**The strain along [010] under uniaxial stress at which BiSbSe3 (Pnma) reaches the target volume per atom**

The aim is to find the strain along [010] under uniaxial stress at which BiSbSe3 (Pnma) has a volume per atom of 26.779 Å³, to within 0.020 Å³. Each run uses PBE+D3(BJ) in VASP 6.6.1. The accessible settings are limited to -3, -2, -1 and 0 %.

The first run, at 0 %, gives 26.888 Å³.

It is established that stretching a crystal usually gives it more volume. With the value so far too high, the search continues at -1 %. The result is 26.781 Å³.

With the target at 26.779 Å³, the result falls within the tolerance. The search therefore stops.